**Tuning the minimum direct gap of Si5GeN8 (Pm) through the biaxial strain in the (100) plane**

It is to be determined at which biaxial strain in the (100) plane a minimum direct gap of 4.37 eV ± 0.01 eV is obtained for Si5GeN8 (Pm). PBEsol calculations are run in VASP for this. No settings other than -2.4, -1.6, -0.8 and 0 % are accessible for the runs.

First, 0 % is tried. This gives 4.15 eV. Too low a value was returned by the first run, made at an extreme setting. This left settings on a single side, of which −1.6 % was taken next. It gave 4.32 eV.

The last two runs are joined by a straight line, which meets the target at about −2.07 %. The nearest setting, −2.4 %, gives 4.37 eV. Since the tolerance is satisfied, the search stops at this point, after three runs.